## Finding the pressure that gives Ti2Fe4SnC (P4/mmm) the wanted mean nearest-neighbour distance

I want to find the pressure at which Ti2Fe4SnC (P4/mmm) has a mean nearest-neighbour distance of 2.382 Å, to within 0.001 Å. The runs use LDA in VASP. The setup allows runs at 0, 2.5, 5 and 10 GPa, with no settings in between or beyond these.

I start at 0 GPa, which gives 2.397 Å. So far the result is too high. It is known that pressure usually brings the atoms closer together. That points to 2.5 GPa as the next setting, and it gives 2.389 Å.

From the last two runs, a linear estimate gives 4.7 GPa. The closest setting available is 5 GPa, and it gives 2.382 Å. This meets the target of 2.382 Å within the tolerance, which ends the search.